# The maximum zone-centre phonon frequency without LO shift of crystals that contain sodium and a search for a chosen value

Suppose we want a crystal with a maximum zone-centre phonon frequency without LO shift of 617.09 cm⁻¹, give or take 30.00 cm⁻¹, among 13 crystals that contain sodium. We calculate the maximum zone-centre phonon frequency without LO shift of the candidates one by one with PBEsol, using the unnamed code. The table below lists the mean nearest-neighbour distance for each candidate, taken from earlier calculations.

| candidate | structure | mean nearest-neighbour distance (Å) |
|---|---|---|
| NaHg2 | P6/mmm | 2.9944 |
| NaLiO2 | P6_3/mmc | 1.9130 |
| NaTaO3 | R3c | 2.0391 |
| NaInS2 | Pna2_1 | 2.5259 |
| Na3CrCl6 | P-31c | 2.4669 |
| K3NaTe2O8 | P-3m1 | 2.0373 |
| K2Na3Br5 | I4/mmm | 2.9727 |
| Na2NiO2 | Immm | 2.0481 |
| NaTi2BiO6 | R3 | 1.9653 |
| NaLiAl2O4 | C2/m | 1.9877 |
| NaMg2AlTe4 | I-42m | 2.7110 |
| Na2MnN2 | P-3m1 | 2.1231 |
| Na4HgAs2 | R-3m | 2.7708 |

Our choice was guided by earlier results for crystals that contain sodium, which show that those with a larger mean nearest-neighbour distance mostly have a lower maximum zone-centre phonon frequency without LO shift.

1. The calculation for Na3CrCl6, the first candidate, gives 348.31 cm⁻¹.
2. This is too low, so we next take a crystal with a smaller mean nearest-neighbour distance: Na2NiO2, whose mean nearest-neighbour distance is 2.0481 Å. It gives 596.15 cm⁻¹.

We can stop here, since Na2NiO2, at 596.15 cm⁻¹, is close enough to 617.09 cm⁻¹. The search took two runs.